### Matching a set ionisation energy among films that contain magnesium

Target: an ionisation energy of 10.98 eV, within 0.10 eV, among 16 films that contain magnesium. Candidates are run one by one with HSE06@PBE in GPAW 26.7.0. Before these calculations, each structure was relaxed with PBEsol. Candidates and their band gap, known from earlier calculations:

| candidate | crystal structure | film | band gap (eV) |
|---|---|---|---|
| Mg3Cd2O5(010) | Immm | 8.9 Å | 3.1 |
| Mg3TeSeS(11-20) | P3m1 | 4.2 Å | 3.8 |
| MgF2(110) | rutile | 6.5 Å | 8.3 |
| MgZn2Te2Se(010) | Imm2 | 6.4 Å | 2.2 |
| MgO(10-10) | P6_3/mmc | 12.1 Å | 4.7 |
| Mg2Pt3O8(0001) | R-3m | 14.5 Å | 3.1 |
| MgZn2S3(100) | I-4m2 | 7.7 Å | 3.9 |
| CaMg3Zn2O6(10-10) | – | 10 Å, Ca at the surface | 2.1 |
| MgCdSeS(11-20) | P3m1 | 16.7 Å | 3.0 |
| Mg3HgTe3S(11-20) | P3m1 | 4.5 Å | 3.2 |
| CaMgC2N4(010) | C2/m | 8.6 Å | 4.1 |
| MgZn2O3(010) | Imm2 | 14.5 Å | 3.3 |
| MgCd2S3(11-20) | P3m1 | 4.1 Å | 3.5 |
| MgZnTe2(11-20) | R3m | 6.6 Å | 2.6 |
| MgZn2Te3(11-20) | P3m1 | 8.7 Å | 2.8 |
| MgCd2AsP(11-20) | P3m1 | 4.2 Å | 1.5 |

Guide for films that contain magnesium, from earlier results: a larger band gap mostly comes with a higher ionisation energy. Calculated first, Mg3Cd2O5(010) has an ionisation energy of 6.25 eV. Too low. Next comes MgO(10-10), with a larger band gap of 4.7 eV, giving 6.54 eV. Below the target. A larger band gap is tried with MgF2(110) (8.3 eV), which gives 10.97 eV. The match to 10.98 eV identifies this crystal as the one sought. Three runs were made in all.